# Searching crystals that contain titanium for a given minimum direct gap

The task is to find, among 12 crystals that contain titanium, one with a minimum direct gap of 1.98 eV ± 0.03 eV. The candidates are calculated one after another with vdW-DF-C09 in SIESTA 5.4.2. The crystal structures were relaxed beforehand with r2SCAN. For all candidates the mean atomic mass is known in advance:

| candidate | structure | mean atomic mass (u) |
|---|---|---|
| La2TiO5 | Pnma | 51 |
| Ti2SiSnO8 | Pmmm | 31 |
| Ba2SrTi3O9 | P-3m1 | 43 |
| Ba2SrTi3O9 | Cmmm | 43 |
| HfTi2SiO8 | C2/m | 36 |
| Ba2Ti3PbO9 | P-3m1 | 51 |
| TiSnPb2O6 | R3m | 68 |
| Sr2TiSnO6 | P4/mmm | 44 |
| Sr2ZrTiO6 | P4/mmm | 41 |
| HfTi3O8 | Pmmm | 38 |
| Sr2HfTiO6 | P4/mmm | 50 |
| Ba2CaTi3O9 | P-3m1 | 40 |

The choice is guided by a trend seen in earlier results for crystals that contain titanium: where the mean atomic mass is higher, the minimum direct gap is mostly larger. First, HfTi2SiO8 is calculated, with a minimum direct gap of 1.81 eV. A candidate with a higher mean atomic mass should bring the value up. The next one is HfTi3O8, whose mean atomic mass is 38 u, and it gives 1.84 eV. The value is too low. Moving to a higher mean atomic mass, we calculate Ba2CaTi3O9, whose mean atomic mass is 40 u, and obtain 2.00 eV. The search ends here after three runs: this crystal meets the target.